**Which of the crystals of three elements has the wanted longitudinal speed of sound**

The longitudinal speed of sound is to be 4.6 km/s, within 0.1 km/s, for one of 9 crystals of three elements. Candidates are calculated singly with PET-MAD-S 1.6, using UPET 0.3.1. For reference, earlier calculations provide the mean nearest-neighbour distance of every candidate:

| candidate | mean nearest-neighbour distance (Å) |
|---|---|
| W2MoN3 (P-6m2) | 2.17 |
| Al4CuW (Cmme) | 2.57 |
| TiZnI6 (R-3) | 2.77 |
| KTiS2 (P-3m1) | 2.65 |
| Hg6SeS5 (P3m1) | 2.58 |
| RbSnAs (P6_3mc) | 2.97 |
| Al2RhRu (Heusler) | 2.58 |
| CsPbI3 (P4/mbm) | 3.35 |
| Nb3Al2W3 (Pmm2) | 2.60 |

We are guided by earlier results for crystals of three elements: where the mean nearest-neighbour distance is larger, the longitudinal speed of sound is mostly lower.

We begin with Hg6SeS5, which gives 3.0 km/s. Since the value falls short of the target, we choose a smaller mean nearest-neighbour distance: W2MoN3 (2.17 Å), which gives 5.9 km/s. Too high, so Al4CuW is tried next, with its larger mean nearest-neighbour distance of 2.57 Å. Result: 4.6 km/s. That is close enough to the target, so this crystal is the answer.